Among 13 sheets that contain gallium, we look for one with a work function of 5.279 eV, to within 0.030 eV. Each candidate is calculated in turn with PBEsol, using VASP.

From earlier calculations we already know the mean nearest-neighbour distance of every candidate. They are collected here.

| candidate | mean nearest-neighbour distance (Å) |
|---|---|
| Ga2PBr | 2.4412 |
| GaSbTe2Se | 2.7934 |
| Ga2SnTe4 | 2.8446 |
| GaSbTeSe2 | 2.7501 |
| GaSbSe3 | 2.6661 |
| GaSbTe3 | 2.8738 |
| AlGa3P2Br2 | 2.4522 |
| Ga2GeTe4 | 2.7607 |
| GaGeSbTe4 | 2.8609 |
| GaP | 2.4522 |
| Ga2Te2Se | 2.6631 |
| GaBiTeSe2 | 2.6950 |
| GaSb | 2.7497 |

Among sheets that contain gallium, a larger mean nearest-neighbour distance has mostly gone with a smaller work function in earlier results. We use this to decide which candidate to try.

The search begins with GaSbTe2Se, whose work function turns out to be 4.929 eV.

The value falls short, so we go to GaSbSe3, whose mean nearest-neighbour distance of 2.6661 Å is smaller. We obtain 5.201 eV.

Treating the last two results as lying on a straight line, we expect the target near a mean nearest-neighbour distance of 2.6296 Å. We take Ga2Te2Se, whose mean nearest-neighbour distance of 2.6631 Å is closest, and get 5.074 eV.

The result for Ga2Te2Se went against the rule of thumb, away from the target. This shows the mean nearest-neighbour distance is not the whole story, and the search continues. We are below the target, so we move to a smaller mean nearest-neighbour distance and take AlGa3P2Br2 (2.4522 Å). The result is 5.295 eV.

So this is the crystal in question, and no further candidates need to be checked.